The question addressed here is which of 12 crystals that contain magnesium reaches a band gap of 1.001 eV, allowing a deviation of 0.080 eV. Candidates were calculated singly with PBEsol in GPAW.

The following table lists the formation energy of each candidate, taken from earlier calculations.

| candidate | structure | formation energy (eV/atom) |
|---|---|---|
| MgNi2O4 | I4_1/a | -1.3474 |
| MgCdTe2 | R3m | -0.5981 |
| MgAl | R-3m | 0.0292 |
| CaMgFeH6 | F-43m | -0.4795 |
| MgAuSb | half-Heusler | -0.4586 |
| MgAg7 | P-6m2 | -0.0878 |
| Mg3ZnO4 | C2/m | -2.4207 |
| Mg3ZnS4 | P-6m2 | -1.2127 |
| MgZn5O6 | P3m1 | -1.6613 |
| CaMg2PN | P4/mmm | -0.8670 |
| SrMg2CO | P3m1 | -0.7275 |
| MgAl4PbO8 | F-43m | -2.5809 |

Within crystals that contain magnesium, the formation energy and the band gap have mostly moved in opposite directions in earlier results, those with a higher formation energy having a smaller band gap. The next candidate is chosen accordingly.

1. The value obtained for MgAg7, the starting candidate, is 0.000 eV.
2. The value lies below the target. CaMg2PN, whose formation energy is lower at -0.8670 eV/atom, is therefore calculated next and gives 0.266 eV.
3. The next candidate is MgNi2O4, selected for its lower formation energy of -1.3474 eV/atom, since the previous value was too low. Its result is 0.000 eV.
4. With MgNi2O4, the result departed from the target despite the rule of thumb. Other factors besides the formation energy evidently play a part, and the search goes on. To raise the result, a candidate with a lower formation energy is needed. Mg3ZnO4, at -2.4207 eV/atom, gives 3.211 eV.
5. Linear estimate from the last two results: a formation energy of about -1.6820 eV/atom. The closest remaining candidate is MgZn5O6, at -1.6613 eV/atom. It gives 0.947 eV.

Since the value is within the tolerance, this crystal is identified as the one sought, and no further candidates need to be examined.